The aim is to find the pressure at which the mean nearest-neighbour distance of Al2Ni5Pt (R-3m) reaches 2.4314 Å, within 0.0020 Å. This is determined from MACE-MPA-0 calculations in MACE 0.3.16. No runs can be made at settings other than 0, 2, 4 and 6 GPa.

The first run, at 0 GPa, gives 2.4347 Å. The last result is too high. Given that pressure usually brings the atoms closer together, the search moves to 4 GPa. This setting yields 2.4175 Å. Since the results at 0 GPa and 4 GPa bracket the target, 2 GPa is chosen next and gives 2.4258 Å. None of the available settings reaches 2.4314 Å within the tolerance. The target lies between the results of the adjacent settings 0 GPa and 2 GPa, and 0 GPa is the closer of the two at 2.4347 Å. Linear interpolation gives an estimate of about 0.7 GPa.